The target is a maximum atomic spin moment of 0.550 μB, within 0.100 μB, among 11 crystals that contain ruthenium. Each candidate is calculated in turn with LDA, using Quantum ESPRESSO 7.5. All structures were first relaxed with PBE. Known values of the density of states near the Fermi level from earlier calculations are collected for all candidates here.

```
candidate                  DOS within 0.2 eV of the Fermi level (states/eV per atom)
BaRuO3 (cubic perovskite)                                                      0.803
BaRu2PbO6 (I-42m)                                                              0.720
Sr2NbRuO6 (P4/mmm)                                                             0.415
MnCoPtRu (P4mm)                                                                1.245
SrRuO3 (I4/mcm)                                                                0.671
BaRu2PbO6 (Imm2)                                                               0.676
Ba2NbRuO6 (P4/mmm)                                                             0.354
CaRuO3 (I4/mcm)                                                                0.767
Fe5Pt2Ru (Cmmm)                                                                1.457
RuWCN (Pmm2)                                                                   0.786
NiPt2RuSi4 (Pm)                                                                0.400
```

Among crystals that contain ruthenium, a higher density of states near the Fermi level has mostly gone with a larger maximum atomic spin moment in earlier results, and the search uses this to choose.

The search opens with RuWCN, whose maximum atomic spin moment comes out as 0.000 μB. With the result too low, BaRuO3 is chosen for its higher density of states near the Fermi level of 0.803 states/eV per atom. It returns 0.627 μB. The search ends here, since this crystal meets the target of 0.550 μB.